The effective hole mass of crystals that contain cadmium: a screening

Which of 12 crystals that contain cadmium has an effective hole mass of 2.02 mₑ, within 0.02 mₑ? We calculate the effective hole mass with PBE in GPAW, one candidate at a time. Before these calculations, the crystal structures were relaxed with PBEsol.

We know the band gap of each candidate from earlier calculations, and the table shows these values.

<table>
<tr><th>candidate</th><th>structure</th><th>band gap (eV)</th></tr>
<tr><td>CdHgSnSe2S2</td><td>C2</td><td>0.88</td></tr>
<tr><td>ZnCd6S7</td><td>Cm</td><td>1.24</td></tr>
<tr><td>MgZn4CdO6</td><td>P3</td><td>0.93</td></tr>
<tr><td>Zn2CdHgS4</td><td>P3m1</td><td>0.82</td></tr>
<tr><td>MgZnCd2O4</td><td>P3m1</td><td>0.41</td></tr>
<tr><td>MgZn4CdO6</td><td>P3m1</td><td>0.38</td></tr>
<tr><td>MgCd4O5</td><td>I-4</td><td>0.34</td></tr>
<tr><td>Zn2CdTeS2</td><td>P3m1</td><td>0.36</td></tr>
<tr><td>MgCdH3F</td><td>Amm2</td><td>1.96</td></tr>
<tr><td>MgCdGe2P4</td><td>I-4</td><td>1.41</td></tr>
<tr><td>Li4Cd2SiGeO8</td><td>Pm</td><td>2.76</td></tr>
<tr><td>Al3InCd2Se8</td><td>C2</td><td>1.75</td></tr>
</table>

Earlier results for crystals that contain cadmium show that those with a larger band gap mostly have a larger effective hole mass, and this guides the choice of the next candidate. Starting with MgZnCd2O4, we find an effective hole mass of 0.35 mₑ. Too low, so we pick a crystal with a larger band gap, namely Li4Cd2SiGeO8 at 2.76 eV. It yields 2.03 mₑ. This value meets the target of 2.02 mₑ, so the search has found its crystal.